Finding the biaxial strain in the (0001) plane at which K2Zn2CO (P-6m2) reaches a target density

The question is at what biaxial strain in the (0001) plane the density of K2Zn2CO (P-6m2) equals 3.359 g/cm³, give or take 0.005 g/cm³. Each run is a PET-OMat-S calculation in UPET. Only a fixed set of settings can be run here: -1, 0, +1 and +2 %.

We start at +1 % and get 3.320 g/cm³.

We are too low at the moment. Since stretching a crystal usually lowers its density, 0 % is the sensible next step. It comes out at 3.362 g/cm³.

Close enough to the target of 3.359 g/cm³. The search ends after two runs.